Finding the pressure that gives ZrTiW2Si4 (Pmm2) a target lattice parameter c

This workflow searches for the pressure that brings the lattice parameter c of ZrTiW2Si4 (Pmm2) to 4.7740 Å (tolerance 0.0100 Å). Each run is a PET-OMat-S calculation in UPET. The permitted settings are fixed at 0, 4, 8 and 16 GPa, and no other values can be requested.

At 0 GPa, the initial run yields 4.9452 Å. Because pressure usually shortens the lattice parameters and the current value is too high, the workflow selects 4 GPa as the next setting. It returns 4.8520 Å. Drawing a straight line through the two most recent points suggests about 7.3 GPa. The closest setting that can be used is 8 GPa, yielding 4.7716 Å. This lies within the tolerance, so the search ends.